### Finding the right strain along [100] under uniaxial stress for a chosen minimum direct gap in Ba3ZrTi2O9 (P4mm)

At which strain along [100] under uniaxial stress does the minimum direct gap of Ba3ZrTi2O9 (P4mm) reach 1.988 eV, give or take 0.004 eV? Calculations with optB88-vdW in CP2K 2026.2 can answer that. Before these calculations, the structures had been relaxed with PBEsol. Results can be obtained for 0, +1, +2 and +3 % and nothing in between.

We start at 0 % and get 2.057 eV. The opening run sat at one end of the range of settings, and its value was too high. With only one direction left to explore, we move to +1 %, which produces 2.015 eV.

The linear estimate from the last two runs is about +1.6 %. The nearest setting to that is +2 %, and the run there gives 1.990 eV. With this result inside the tolerance, the search is complete after three runs.